We search 15 films with (100) faces for a minimum direct gap of 2.327 eV, allowing 0.100 eV. The candidates are calculated one after another with r2SCAN, using the unnamed plane-wave code.

The table below lists the mean nearest-neighbour distance of every candidate, taken from earlier calculations.

| candidate | crystal structure | film | mean nearest-neighbour distance (Å) |
|---|---|---|---|
| CaSO4(100) | Cmcm | 7.0 Å | 1.621 |
| Lu4S5O(100) | C2 | 14.7 Å | 2.405 |
| MgZn2Hg2Te5(100) | I-4m2 | 6.7 Å | 2.692 |
| CuSbS2(100) | Pnma | 9.0 Å | 2.338 |
| ZrO2(100) | P4_2/nmc | 21.7 Å | 2.048 |
| Li3SbO4(100) | I4/mmm | 10.4 Å | 1.972 |
| In3AsP2(100) | Imm2 | 8.4 Å | 2.547 |
| ThSeO(100) | P4/nmm | 6.0 Å | 2.519 |
| Sc2GaN3(100) | Cmc2_1 | 5.4 Å | 2.003 |
| YSc2InN4(100) | I-4m2 | 9.3 Å | 2.222 |
| Rb2SiI5Br(100) | I4mm | 15.8 Å | 2.864 |
| ScPO4(100) | I-4 | 14.3 Å | 1.593 |
| TiS2(100) | Pca2_1 | 12.2 Å | 2.331 |
| Cu2SnTe3(100) | Imm2 | 4.3 Å | 2.550 |
| Ga2O3(100) | Pbcn | 11.0 Å | 1.906 |

In films with (100) faces, as earlier results show, the minimum direct gap is mostly smaller where the mean nearest-neighbour distance is larger. This points to which candidate to take.

The first candidate is ZrO2(100), with a minimum direct gap of 4.059 eV. Since the value is too high, we choose Lu4S5O(100), whose mean nearest-neighbour distance is larger, at 2.405 Å. Its result is 2.973 eV. A straight line through the last two results puts the target at a mean nearest-neighbour distance of about 2.617 Å. Among the remaining candidates, Cu2SnTe3(100) comes nearest, with 2.550 Å, and gives 0.459 eV. The linear estimate from the last two results is a mean nearest-neighbour distance of about 2.442 Å. Of the crystals left, ThSeO(100), at 2.519 Å, is nearest, and it gives 2.374 eV. The search is therefore complete after four runs, and this crystal is the answer.